This section describes a search among 10 crystals of three elements for a band gap of 0.769 eV, with a tolerance of 0.100 eV. Calculations are performed with rev-vdW-DF2 in Quantum ESPRESSO 7.5, one candidate at a time. These calculations were performed on structures that had already been relaxed at the PBEsol level. The candidates are listed below together with their mean atomic mass, which is known beforehand.

\begin{tabular}{lrr}
\hline
candidate & structure & mean atomic mass (u) \\
\hline
Ti4VN5 & Immm & 31.2 \\
HfSn5N8 & F-43m & 63.1 \\
SiGeO4 & Pmn2\_1 & 27.5 \\
Pd2PtBi3 & R-3c & 172.5 \\
InAlN2 & R3m & 42.5 \\
TiTaGe2 & Immm & 93.5 \\
Cd4CuAs3 & P-6m2 & 92.2 \\
Ti2Al5W & Pmm2 & 51.8 \\
KBrO3 & P2\_1/m & 33.4 \\
Mg3PbS4 & R3m & 51.0 \\
\hline
\end{tabular}

Among crystals of three elements, earlier results show that the band gap is mostly smaller where the mean atomic mass is higher. The candidates are chosen with this in mind. As the first candidate, TiTaGe2 is calculated, and its band gap comes out as 0.000 eV. A lower mean atomic mass is sought in the next candidate because the last result lies below the target. This leads to Ti2Al5W, with 51.8 u, which gives 0.000 eV. This result is below the target, so a crystal with a lower mean atomic mass is taken next: SiGeO4, whose mean atomic mass is 27.5 u. It gives 2.881 eV. A linear estimate from the last two results places the target near a mean atomic mass of 45.3 u. The closest remaining candidate is InAlN2, at 42.5 u, which yields 0.809 eV. This is within the tolerance around the target of 0.769 eV, so this crystal is the one sought. The search is ended after four runs.